At what share of Se replaced by Cl does MoSeS (R3m) reach a lattice parameter c of 18.391 Å, to within 0.004 Å? To find out, we run PBE+D3(BJ) calculations in VASP at several settings. The set of settings that can be run is fixed to 0, 8.33, 14.29 and 25 %.

To begin, we calculate at 25 %. The result is 18.462 Å. With the first run at the end of the range already too high, every remaining candidate lies on one side. The workflow picks 14.29 % and obtains 18.431 Å. Going by a straight line through the two latest results, the target should be at roughly 0.5 %. So we take 0 %, the nearest available, and obtain 18.389 Å. This meets the target within the tolerance. The search took three runs in total.

The runs described above are collected below in the order they were made.

| share replaced (%) | c (Å) |
|---|---|
| 25 | 18.462 |
| 14.29 | 18.431 |
| 0 | 18.389 |